## Screening crystals of space group P-3m1 for a chosen effective hole mass

Among 9 crystals of space group P-3m1, one with an effective hole mass of 0.31 mₑ is sought. The tolerance is 0.03 mₑ. Candidates are calculated one after another with LDA in FLEUR. The structures used here come from an earlier relaxation with PBEsol. The band gap of each candidate is known from earlier calculations. The table lists these values.

```
candidate   band gap (eV)
La2SeO2              2.27
CaMg2Sb2             0.69
BaMg2P2              1.08
ScAgSe2              0.36
Lu2InN3              1.03
MgPb2TeSe2           0.35
BaNa2S2              2.82
Zr2HfO6              3.33
SrZn2P2              0.68
```

For crystals of space group P-3m1, earlier results link band gap and effective hole mass. A higher value of one mostly comes with a higher value of the other. The choice of candidates follows this.

The first candidate is SrZn2P2. Its effective hole mass comes out as 0.20 mₑ. The target is higher than this. A larger band gap is needed. BaMg2P2, with 1.08 eV, yields 0.33 mₑ. This is within the tolerance. This crystal is the one sought.